## Locating the biaxial strain in the (001) plane at which ZnCu2GeSe4 (I-42m) attains a target density

At which biaxial strain in the (001) plane does the density of ZnCu2GeSe4 (I-42m) come to 5.507 g/cm³, within 0.009 g/cm³? This question is addressed by PBEsol calculations performed with VASP. No settings other than -1.5, 0, +1.5 and +3 % were included in the calculations.

A first run is performed at 0 % and gives 5.620 g/cm³. The present value is too high. Because stretching a crystal usually lowers its density, the appropriate next setting is +3 %, and this yields 5.509 g/cm³. This value meets the target within the tolerance, and no further calculations are required.